Tuning the band gap of Nb2O5 (Pmm2) by biaxial strain in the (001) plane

This study addressed the biaxial strain in the (001) plane required for a band gap of 1.169 eV in Nb2O5 (Pmm2), within 0.010 eV. The band gap was calculated with PBE using CP2K. Only the settings 0, +1.5, +3 and +4.5 % were available for the calculations.

The starting point was 0 %, with a result of 1.269 eV. With the first result too high at an end of the available range, all remaining candidates lay on a single side. +1.5 % was tried next and gave 1.212 eV. A linear estimate based on the last two runs gave about +2.6 %, and the next calculation was made at the nearest setting, +3 %. It gave 1.145 eV. No setting satisfied the tolerance. The target of 1.169 eV fell between the results for +1.5 % and +3 %, which are neighbours among the available settings. +3 % gave the nearest value, 1.145 eV. A straight-line interpolation between the two results reached the target at about +2.5 %.